Finding the right volume per atom among crystals that contain oxygen

Here the search runs over 16 crystals that contain oxygen: the aim is a volume per atom of 12.1 Å³, within 0.6 Å³, and each candidate is calculated on its own with HISS in the unnamed plane-wave code.

What we do know beforehand is the mean atomic mass of every candidate, as follows.

| candidate | structure | mean atomic mass (u) |
|---|---|---|
| BaO | P6_3/mmc | 77 |
| CaGeO3 | cubic perovskite | 32 |
| SnO2 | rutile | 50 |
| YAl3O6 | R3 | 27 |
| LiNbO2 | P6_3/mmc | 33 |
| Y2TaN3O | Immm | 60 |
| CaCu2O3 | Pmmn | 36 |
| Mg2Sc6O | Fm-3m | 37 |
| Y3GaO | Pm-3m | 70 |
| NiO | R-3m | 37 |
| Ti3NO2 | P-3m1 | 32 |
| NiAgO2 | R-3m | 50 |
| LaSnO | P4/nmm | 91 |
| Y3AlO | Pm-3m | 62 |
| La4SnPb3O4 | I4mm | 113 |
| Li3AlGa2O6 | P-31m | 24 |

The choice is guided by what earlier results show for crystals that contain oxygen: those with a higher mean atomic mass mostly also have a larger volume per atom. First up is YAl3O6: its volume per atom comes out at 9.5 Å³. Too low, so we turn to a higher mean atomic mass, choosing Mg2Sc6O (37 u), which gives 21.0 Å³. Since the value is above the target, a crystal with a lower mean atomic mass comes next. CaGeO3, whose mean atomic mass is 32 u, yields 10.2 Å³. The last result is too low. Going to a higher mean atomic mass means CaCu2O3, with 36 u, and its result is 12.2 Å³. With that result, the search has found its crystal, after four runs.